Sought is a crystal among 10 crystals that contain niobium whose mean nearest-neighbour distance is 2.212 Å (within 0.020 Å). Candidates are calculated one after the other with PBE, using VASP 6.6.1. For each candidate, the mean atomic mass is known beforehand. These values are listed here.

```
candidate   structure  mean atomic mass (u)
Nb3W2Mo          P3m1                   124
Ta3Nb3C5N          C2                    75
Na3NbH6O7          R3                    16
TiNb4C2N3       P-6m2                    49
TiTaNb2Co8       P3m1                    74
Nb2Se5         I4/mmm                    83
Nb3CrC2N2       P-6m2                    48
Ta2Nb3N5         R-3m                    71
Ba2NbAlO6        Pmm2                    49
HfTi2NbO8       P-4m2                    41
```

The candidates were chosen with the help of a trend seen in earlier results for crystals that contain niobium: where the mean atomic mass is higher, the mean nearest-neighbour distance is mostly larger as well.

The search is started with TiTaNb2Co8. Its mean nearest-neighbour distance is found to be 2.485 Å. The result is above the target. TiNb4C2N3, whose mean atomic mass is lower (49 u), is calculated next, and 2.215 Å is obtained. This crystal is therefore the one that was sought, and the search ends after two runs.